Target: a lattice parameter a of 5.4040 Å for NaCl (rock salt), within 0.0300 Å. Setting varied: share of Na replaced by Li. Each run is calculated with PBE in Quantum ESPRESSO. The set of permitted settings is limited to 0, 25, 50, 75 and 100 %.

The initial run is made at 100 % and gives 5.1495 Å.
Only settings on one side of the first run remain, since that run sat at the end of the range and fell below the target. Running 50 % gives 5.4749 Å.
The target lies between the results at 50 % and 100 %, so the next run is at 75 %, between them. It gives 5.3287 Å.
Between 50 % and 75 % the result passes the target of 5.4040 Å, but both values stay outside the tolerance and no further setting is available. The best result is 5.4749 Å, at 50 %. A straight line through the two results reaches the target at about 62 %.

The following table records every run in the sequence in which it was carried out.

```
share replaced (%),a (Å)
100,5.1495
50,5.4749
75,5.3287
```